We are looking among 11 crystals of four elements for one with a maximum zone-centre phonon frequency without LO shift of 374.59 cm⁻¹, give or take 20.00 cm⁻¹. Each candidate is calculated separately with PBEsol in SIESTA. This table gives the known mean atomic mass for every candidate.

```
candidate,mean atomic mass (u)
AlIn2SbP2 (Imm2),73.4
AlIn3Bi2P2 (R3m),106.4
MgZn2HgO4 (P3m1),52.5
AlGa2SbP2 (P3m1),58.4
GaTlCu2S4 (I-42m),66.2
MnZnCd2Te4 (Cm),106.9
Ba2TaBiO6 (R-3),76.1
K2LiFeH6 (P4/mmm),14.7
GaInBiSb (R3m),128.8
CaZn2SbAs (P3m1),73.5
Li2InPTe (P4/mmm),57.5
```

Earlier results for crystals of four elements show that those with a higher mean atomic mass mostly have a lower maximum zone-centre phonon frequency without LO shift. We use this to choose the next candidate. The first calculation, for CaZn2SbAs, gives a maximum zone-centre phonon frequency without LO shift of 202.44 cm⁻¹. Too low, which points to a lower mean atomic mass. AlGa2SbP2, at 58.4 u, gives 402.08 cm⁻¹. Since that is too high, we choose GaTlCu2S4, with a higher mean atomic mass of 66.2 u, and obtain 356.03 cm⁻¹. That is close enough to 374.59 cm⁻¹. This crystal is the answer, and the search took three runs.